For PtPb (NiAs type), I searched for the biaxial strain in the (10-10) plane that gives a density of 14.56 g/cm³ within 0.01 g/cm³, using calculations with PBE in VASP. Only -1, -0.5, 0, +0.5 and +1 % could be used as settings in my runs.

At 0 %, where I began, the value came out as 14.50 g/cm³.

Because stretching a crystal usually lowers its density, and my value was too low, I tried -0.5 % next and obtained 14.56 g/cm³. Since this lies within the tolerance, I took it as the final result and stopped.